To find a crystal among 10 crystals of three elements with a band gap of 2.8 eV to within 0.1 eV, sequential HSE06+D3(BJ) calculations were carried out in the unnamed plane-wave code. Prior to these calculations, the structures were relaxed with r2SCAN+D3(BJ).

The following table contains the mean atomic mass of all candidates, which was known in advance.

| candidate | mean atomic mass (u) |
|---|---|
| WMo3S8 (Imm2) | 60.7 |
| Pt2Sn3S10 (C2/m) | 71.1 |
| NbMo3S8 (Imm2) | 53.1 |
| H8C13S (P2/c) | 8.9 |
| Hf3TiTe8 (R-3m) | 133.7 |
| H8C13O (P2/c) | 8.2 |
| Hf2TeSe3 (Cm) | 120.2 |
| WMo3Se8 (Imm2) | 92.0 |
| H2Se6C7 (P-1) | 37.3 |
| Nb2Sn3S10 (C2/m) | 57.5 |

Candidates were chosen according to earlier findings for crystals of three elements, in which a higher mean atomic mass mostly accompanied a smaller band gap. For Hf2TeSe3, calculated first, the band gap came out as 0.5 eV. The result fell short of the target, so a candidate with a lower mean atomic mass was calculated next. For H2Se6C7, with 37.3 u, the result was 1.7 eV. As the result was too low, H8C13O followed, with a lower mean atomic mass of 8.2 u. It gave 3.3 eV. Drawing a straight line through the last two results gave an estimated mean atomic mass of about 17.3 u. The closest remaining candidate was H8C13S, with 8.9 u, which gave 3.2 eV. The search terminated after four runs without identifying the wanted crystal. Its mean atomic mass was constrained by the results and the guiding rule to lie between 8.9 u and 37.3 u, yet the untried candidates all lay outside this range. The result closest to it was 3.2 eV, obtained for H8C13S.